The band gap of Ge (diamond) as a function of thickness of a hydrogen-capped film with (001) faces, and where it hits the target

This search concerns Ge (diamond): which thickness of a hydrogen-capped film with (001) faces gives a band gap of 2.1 eV, within 0.1 eV? Each run is a PBE calculation in VASP. The settings available for the runs are 4.3, 5.8, 7.2 and 8.6 Å, and no others.

We start at 7.2 Å and get 1.4 eV. Since the value is too low and one run cannot tell the direction, we also run at 5.8 Å. The result is 1.7 eV.

The step helped but was too small. A run further along, at 4.3 Å, gives 2.1 eV. That result is close enough to the target of 2.1 eV, and we stop after three runs.